Which of 13 films with (11-20) faces that contain zirconium has a surface energy of 1.29 J/m², within 0.08 J/m²? The surface energy is calculated with PET-OMat-S in UPET 0.3.1, one candidate at a time.

For each candidate, the mean nearest-neighbour distance from earlier calculations is as follows.

\begin{tabular}{lrrr}
\hline
candidate & crystal structure & film & mean nearest-neighbour distance (Å) \\
\hline
ZrV2CN2(11-20) & P3m1 & 4.5 Å & 1.99 \\
ZrTaC2(11-20) & R-3m & 4.8 Å & 2.19 \\
ZrS(11-20) & WC type & 5.2 Å & 2.57 \\
ZrTi2WC4(11-20) & R-3m & 7.8 Å & 2.10 \\
ZrTiGe2(11-20) & P-6m2 & 5.9 Å & 2.57 \\
ZrHfSe4(11-20) & R-3m & 5.0 Å & 2.64 \\
ZrTiC2(11-20) & R-3m & 4.8 Å & 2.16 \\
ZrHf3N4(11-20) & R-3m & 6.4 Å & 2.14 \\
ZrNbSiB(11-20) & R3m & 5.1 Å & 2.34 \\
ZrWC2(11-20) & P-6m2 & 7.7 Å & 2.13 \\
ZrNb3C2N2(11-20) & P3m1 & 4.6 Å & 2.06 \\
MgZr(11-20) & R-3m & 9.1 Å & 2.98 \\
Zr2Al(11-20) & P6\_3/mmc & 9.7 Å & 2.86 \\
\hline
\end{tabular}

For films with (11-20) faces that contain zirconium, earlier results link a larger mean nearest-neighbour distance mostly to a lower surface energy. The search uses this to choose candidates.

ZrTi2WC4(11-20) comes first and gives 2.88 J/m².

Too high. Next is ZrHfSe4(11-20), whose mean nearest-neighbour distance is larger at 2.64 Å, giving −0.18 J/m².

By a straight line through the last two results, the target lies at a mean nearest-neighbour distance of about 2.38 Å. ZrNbSiB(11-20) (2.34 Å) is nearest and yields 2.23 J/m².

The result is too high, so ZrS(11-20) follows, with a larger mean nearest-neighbour distance of 2.57 Å. It yields 1.30 J/m².

With the result inside the tolerance of the target, this crystal is the one sought. The search took four runs.